**Screening crystals that contain germanium by formation energy**

To find which of 11 crystals that contain germanium reaches a formation energy of −0.54 eV/atom (within 0.10 eV/atom), I calculated candidates one after the other using PBEsol in VASP 6.6.1. I have listed the volume per atom for every candidate below, as known from earlier calculations.

| candidate | volume per atom (Å³) |
|---|---|
| GeSnO4 (Pnc2) | 10.60 |
| Zr2Hf4SiGeO16 (P-4m2) | 12.11 |
| LaGe2Sn2 (P-3m1) | 25.89 |
| ZrSi2GeO8 (P2/m) | 9.43 |
| Pt2SiGe (Pmn2_1) | 15.53 |
| Na2Mg2GeSe (Pmm2) | 26.78 |
| Pd2Ge (Pnma) | 14.86 |
| LiTlGe (P6_3mc) | 21.67 |
| SiGeSn (Imm2) | 25.18 |
| TaRuGe2 (Heusler) | 15.01 |
| SiGe (Cc) | 21.27 |

The guide here was a trend from earlier results for crystals that contain germanium, in which a larger volume per atom mostly comes with a higher formation energy. I started with LiTlGe, which gave −0.06 eV/atom. Since the result was too high, I moved to a crystal with a smaller volume per atom, SiGe (21.27 Å³), and got 0.01 eV/atom. Against the rule of thumb, SiGe took the result further from the target, which shows that the volume per atom isn't all that matters. With the result too high, Pt2SiGe came next because of its smaller volume per atom (15.53 Å³). It gave −0.62 eV/atom. That matches the target of −0.54 eV/atom, so the search among the crystals ended here after three runs.